Take Rb2Te (P6_3/mmc). Which pressure gives it a band gap of 1.892 eV, to within 0.020 eV? We'll find out by running vdW-DF-cx in SIESTA. One thing to know: the crystal structures came from an earlier relaxation with LDA. We can't pick any setting we like. We can run at 0, 1.5, 3, 4.5 and 6 GPa, and only there.

First run: 0 GPa. Result: 1.723 eV. Too low at the extreme setting. So we can drop that end and look only the other way. 1.5 GPa is next. The result is 1.885 eV. That is inside the tolerance. We end the search after two runs.